Screening crystals of space group P3m1 by density of states near the Fermi level

The question is which of 10 crystals of space group P3m1 has a density of states near the Fermi level of 0.462 states/eV per atom, within 0.020 states/eV per atom. We calculate the density of states near the Fermi level one candidate at a time with WC in PySCF 2.15.1. Structural relaxation was done separately and earlier, with r2SCAN. The table gives the mean atomic mass of each candidate, which is known in advance.

| candidate | mean atomic mass (u) |
|---|---|
| VCrWN3 | 54.80 |
| CrRuWN3 | 63.15 |
| TaCrWN3 | 76.47 |
| Si7Sn | 39.41 |
| Ga3AsN2 | 52.02 |
| IrPbAsP | 126.33 |
| Ga2PN | 46.11 |
| RhPbAsP | 104.00 |
| OsPbAsP | 125.83 |
| RuPbAsP | 103.54 |

The choice is guided by earlier results for crystals of space group P3m1, where a higher mean atomic mass usually came with a higher density of states near the Fermi level.

Our first run is on Ga3AsN2, which gives 0.115 states/eV per atom. We fell short, so the next pick has a higher mean atomic mass. That is RuPbAsP, with 103.54 u, giving 0.572 states/eV per atom. That is too high, so we move to a crystal with a lower mean atomic mass: TaCrWN3, at 76.47 u. It gives 0.470 states/eV per atom. This crystal fits the requirement, which wraps up the search after three runs.